## Searching crystals of space group Pnma for a target minimum direct gap

There are 9 crystals of space group Pnma to choose from. We want a minimum direct gap of 5.7 eV, with a tolerance of 0.1 eV. VASP computes one candidate at a time with r2SCAN+rVV10. A separate relaxation with r2SCAN gave the crystal structures.

For every candidate, the mean atomic mass is already known. It is listed below.

```
candidate  mean atomic mass (u)
NaZnF3                     29.1
SrZrO3                     45.4
InCdBr3                    93.4
CaInBr3                    78.9
Ca2SiO4                    24.6
HfO2                       70.2
CsGeI3                    117.2
Mg2SiO4                    20.1
CsPbBr3                   116.0
```

The choice rests on earlier results for crystals of space group Pnma. There, a higher mean atomic mass mostly comes with a smaller minimum direct gap. The first candidate is Ca2SiO4. Its minimum direct gap comes out as 4.7 eV. The result lies below the target. So we move to a lower mean atomic mass. Mg2SiO4, with 20.1 u, gives 5.6 eV. This crystal fits. The search is complete after two runs.